## How the minimum direct gap of Tl3BiF6 (Fm-3m) depends on pressure

We want the pressure at which Tl3BiF6 (Fm-3m) has a minimum direct gap of 2.423 eV, give or take 0.010 eV. I used PBE in CP2K to find it. At the moment the only settings I can compute are 0, 0.5, 1 and 2 GPa.

I started at 0 GPa. That gives 2.650 eV. My first run sat at the very end of the available settings. Its value came out too high. So the search can only move in one direction. I ran 0.5 GPa next. The result is 2.592 eV. From the last two runs, a linear estimate gives about 1.96 GPa. The closest available choice is 2 GPa. The result there is 2.421 eV. This one is within the tolerance. The search is finished.